We determine the biaxial strain in the (0001) plane at which the density of Hf7CN6 (R-3m) reaches 13.364 g/cm³ to within 0.030 g/cm³, using PET-OMat-S calculations in UPET. No settings other than -2, -1, 0, +1 and +2 % were included in the calculations.

A first run is performed at -1 % and gives 13.695 g/cm³. The result to date is too high. It is established that stretching a crystal usually lowers its density, so the search continues with 0 %, for which a value of 13.536 g/cm³ is obtained. A linear estimate based on the last two runs places the target near +1.1 %. The closest setting available is +1 %, which yields 13.381 g/cm³. As this matches 13.364 g/cm³ within the tolerance, the procedure is complete after three runs.